This search looks for the strain along [0001] under uniaxial stress that gives BP (wurtzite) a mean nearest-neighbour distance of 1.9578 Å, with a tolerance of 0.0020 Å. All runs use GFN1-xTB in tblite. Runs are available only at -3.6, -2.4, -1.2 and 0 %.

The run at -3.6 % comes first and gives 1.9430 Å. So far the value was too low. The next setting, -1.2 %, lies on the side indicated by the fact that stretching a crystal usually moves its atoms apart. Its result was 1.9738 Å. A linear estimate points to roughly -2.4 %, so the next run is at the nearest setting, -2.4 %. It gives 1.9580 Å. This lies within the tolerance of the target, so the search ends.